Among 11 crystals of two elements, the search looks for a refractive index of 1.936, allowing 0.070. Each candidate is calculated separately with LDA in Quantum ESPRESSO 7.5. Structural relaxation was done in advance, with PBE+D3(BJ).

The table lists the minimum direct gap of every candidate, taken from earlier calculations.

```
candidate         minimum direct gap (eV)
ZnCl2 (R-3m)                        3.977
WS2 (P6_3/mmc)                      1.807
AuI (P4_2/ncm)                      1.493
MoSe2 (P6_3/mmc)                    1.455
CdBr2 (R-3m)                        2.595
AuBr (P4_2/ncm)                     1.353
AlCl3 (C2/m)                        4.935
WSe2 (P6_3/mmc)                     1.545
MoS2 (P6_3/mmc)                     1.698
CdI2 (R-3m)                         1.888
CdCl2 (R-3m)                        3.306
```

Earlier results for crystals of two elements show that those with a larger minimum direct gap mostly have a lower refractive index. This guides the choice of candidates.

For AlCl3, the first candidate, the refractive index is 1.790.

Too low. A crystal with a smaller minimum direct gap is chosen, ZnCl2 (3.977 eV), and gives 1.921.

This crystal is the one sought, and the search stops after two runs.